We look for the biaxial strain in the (001) plane at which TaC (rock salt) has a basal-plane phonon-limited resistivity at 300 K of 12.1 μΩ cm, within 0.4 μΩ cm. The runs use PBEsol in the unnamed code. The calculations are restricted to the settings -1.6, -0.8, +0.8 and +1.6 %.

The search begins at +0.8 %, where the value is 17.2 μΩ cm. The value lies above the target. With only one run, the direction is unknown, so +1.6 % is tried next. It yields 20.1 μΩ cm.

The linear estimate from the last two runs is about −0.61 %. The next run is at the nearest setting, −0.8 %, and gives 13.4 μΩ cm. From the last two runs, a straight line puts the target near −1.27 %. Taking the closest setting, −1.6 %, gives 12.1 μΩ cm. The deviation from the target 12.1 μΩ cm is within the tolerance. The search ends here.